At what thickness of a film with (001) faces does the minimum direct gap of SnS2 (Fd-3m) come to 1.19 eV? A result within 0.02 eV is accepted, and each run is made with PBE in PySCF 2.15.1. The settings at which a calculation may be performed are restricted to 5.3, 7.9, 10.6 and 13.2 Å.

First, the calculation is carried out at 7.9 Å. The result is 0.91 eV.
The value falls short of the target, but one run does not show which way to go. A further run at 10.6 Å is made, and 0.84 eV is obtained.
As the last step led away from the target, the next run is placed on the other side, at 5.3 Å, giving 1.19 eV.
The result agrees with the target within the tolerance, so the search is stopped after three runs.